The question is at which pressure the Fermi velocity of Te (Pm-3m) reaches 16.62 ×10⁵ m/s, within 0.05 ×10⁵ m/s. I answered it with LDA calculations in Quantum ESPRESSO. Runs are only possible at 0, 1, 2 and 4 GPa, so I'll stick to those.

First I tried 2 GPa. That gives 16.46 ×10⁵ m/s. The value is below the target, and with a single point I can't tell the direction, so I tried 0 GPa next, which gives 16.17 ×10⁵ m/s.

Linearly, the last two runs point to about 3.1 GPa. I used 4 GPa, the nearest available setting, which comes out at 16.71 ×10⁵ m/s. So the search ends without a match. The neighbours 2 GPa and 4 GPa straddle 16.62 ×10⁵ m/s, and neither is close enough. I would report 4 GPa, which gave 16.71 ×10⁵ m/s, and note that a linear estimate places the target near 3.3 GPa.